### On the pressure at which TaN (WC type) attains a set lattice parameter c

At which pressure does the lattice parameter c of TaN (WC type) come to 2.8586 Å, within 0.0010 Å? Calculations with r2SCAN, run in the unnamed code, are used to answer this. Calculations are possible at 0, 3, 6 and 12 GPa and at no other setting.

First, 0 GPa is tried, giving 2.8845 Å. So far the result is too high. It is known that pressure usually shortens the lattice parameters. The next setting was therefore 3 GPa, which gave 2.8776 Å. The last two runs, joined by a straight line, point to about 11.3 GPa. At 12 GPa, the nearest available, 2.8582 Å is obtained. The target is reached within the tolerance, and the search is stopped.